**The width of the top valence band of CdGa2Se4 (I-4) as a function of isotropic strain**

For CdGa2Se4 (I-4), the task is to locate the isotropic strain that gives a width of the top valence band of 0.76 eV, with a tolerance of 0.01 eV. The runs are done with PBE in the unnamed plane-wave code. The calculations can only be run at the following settings: -3, -2.25, -0.75 and 0 %.

Our first run is at 0 %. It gives 0.69 eV. Since the first run, made at the end of the range, gave a value that was too low, every setting that could raise it lies on the same side. We take -0.75 % next and find 0.76 eV. Since this lies within the tolerance, no further runs are needed. In total the search took two runs.